The aim was to find which of 12 crystals of space group Cm had a formation energy of −0.751 eV/atom, within 0.080 eV/atom. The formation energy was calculated for one candidate at a time with PBEsol in CP2K. Earlier calculations had already given the mean nearest-neighbour distance for every candidate, as shown in the following table.

| candidate | mean nearest-neighbour distance (Å) |
|---|---|
| Cd2Hg2SeS3 | 2.57 |
| Cd2HgO3 | 2.20 |
| Au2GeSe3 | 2.50 |
| Sc2TiSiO7 | 1.78 |
| Al3Ga2InN6 | 1.93 |
| Ba2CuAgO3 | 2.07 |
| Ge6SnC | 2.29 |
| Ta3NbN4O4 | 1.93 |
| Ba2SrCdSiGe4 | 2.85 |
| KPH2SO3 | 1.51 |
| Ge3Sn | 2.55 |
| Al5CuIr | 2.59 |

Candidates were chosen using a trend seen in earlier results for crystals of space group Cm, where a larger mean nearest-neighbour distance mostly came with a higher formation energy. The first calculation, for Ge6SnC, gave a formation energy of 0.323 eV/atom. This was too high, so a crystal with a smaller mean nearest-neighbour distance came next: Al3Ga2InN6, with a mean nearest-neighbour distance of 1.93 Å. It gave −0.918 eV/atom. This was too low, so a crystal with a larger mean nearest-neighbour distance came next: Ba2CuAgO3, with a mean nearest-neighbour distance of 2.07 Å. It gave −1.570 eV/atom. Contrary to the rule of thumb, Ba2CuAgO3 took the value further from the target. The mean nearest-neighbour distance alone did not decide the outcome, and the search went on. Since the value was too low, Cd2HgO3 was calculated next, as its mean nearest-neighbour distance of 2.20 Å was larger. The result was −0.761 eV/atom. This was the crystal that had been looked for, and the search ended after four runs.